This search finds the biaxial strain in the (001) plane for which the density of Ni2Cu3 (C2/m) equals 8.87 g/cm³ within 0.02 g/cm³. Calculations: PBE, VASP 6.6.1. The available settings are -2, -1, 0, +1 and +2 %. No other settings can be run.

First run: +2 %, giving 8.77 g/cm³.
The current value is too low, and stretching a crystal usually lowers its density. We therefore try 0 % and get 8.93 g/cm³.
A straight line through the last two points gives about +0.8 %. The nearest available setting is +1 %. It yields 8.84 g/cm³.
Neighbouring settings 0 % and +1 % bracket the target of 8.87 g/cm³. Neither result is close enough. The nearer one is +1 %, with 8.84 g/cm³. A straight line between them meets the target at about +0.7 %.

The runs appear below in the order in which they were done.

```
strain (%)  density (g/cm³)
2                      8.77
0                      8.93
1                      8.84
```